## NbN (WC type): locating a target lattice parameter a as a function of pressure

For NbN (WC type), the pressure yielding a lattice parameter a of 2.925 Å to within 0.002 Å is sought. PBEsol calculations with Quantum ESPRESSO 7.5 are used for this purpose. No settings other than 0, 3, 6, 9 and 12 GPa were available for the calculations.

The search is started at 0 GPa, where 2.934 Å is obtained. Because pressure usually shortens the lattice parameters and the current value was too high, 6 GPa was chosen for the next run, giving 2.916 Å. A straight line through the last two runs reaches the target at about 3.0 GPa. The nearest available setting, 3 GPa, gives 2.925 Å. The tolerance is therefore satisfied, and the search was completed after three runs.

Every run is reported in the table below in the order in which it was made.

\begin{tabular}{lr}
\hline
pressure (GPa) & a (Å) \\
\hline
0 & 2.934 \\
6 & 2.916 \\
3 & 2.925 \\
\hline
\end{tabular}